## Picking a crystal from crystals of space group Im-3m by its effective hole mass

Among 13 crystals of space group Im-3m, we look for one with an effective hole mass of 0.817 mₑ, to within 0.040 mₑ. Calculations use PBEsol in VASP 6.6.1, one candidate per run.

Earlier calculations give the following values of band gap for the candidates:

```
candidate     band gap (eV)
Rb4Br3Cl                4.2
LaAl4Bi3O12             2.4
K4I3Cl                  3.5
Cs4IBr3                 4.1
K4BrCl3                 4.6
K4Br3Cl                 4.1
Cs3RbPb4Br12            1.4
Cs4I3Br                 3.9
Cs3RbBr4                4.2
Cs4Sn3PbCl12            0.8
Cs4Br3Cl                4.5
Cs4GePb3Br12            1.1
Cs3RbI4                 3.5
```

Earlier results for crystals of space group Im-3m show that those with a larger band gap mostly have a larger effective hole mass. We use this to guide the choice.

We start with Cs4Sn3PbCl12. Its effective hole mass comes out as 0.090 mₑ. Because the result is too low, K4I3Cl is calculated next. Its band gap of 3.5 eV is larger, and it yields 0.743 mₑ. From the last two results, a linear estimate places the target at a band gap of about 3.8 eV. Among the candidates left, Cs4I3Br with 3.9 eV is nearest. It gives 0.801 mₑ. The result is close enough to 0.817 mₑ, so we have found the crystal we were after.